Goal: find the biaxial strain in the (001) plane at which Be2Cd3Se4S (I-4m2) has a density of 5.01 g/cm³ within 0.01 g/cm³, using HSE06 calculations in VASP. Runs are possible only at -3, -1.5, 0, +1.5 and +3 %.

The search begins at 0 %, with a result of 5.08 g/cm³. The value so far is too high. Since stretching a crystal usually lowers its density, the next run moves to +3 %, which gives 4.95 g/cm³. Following a straight line through the last two runs leads to about +1.6 %. At +1.5 %, nearest to that, the result is 5.01 g/cm³. This falls within the tolerance, so the search for 5.01 g/cm³ ends with three runs.

The table gives every run in order of execution.

| strain (%) | density (g/cm³) |
|---|---|
| 0 | 5.08 |
| 3 | 4.95 |
| 1.5 | 5.01 |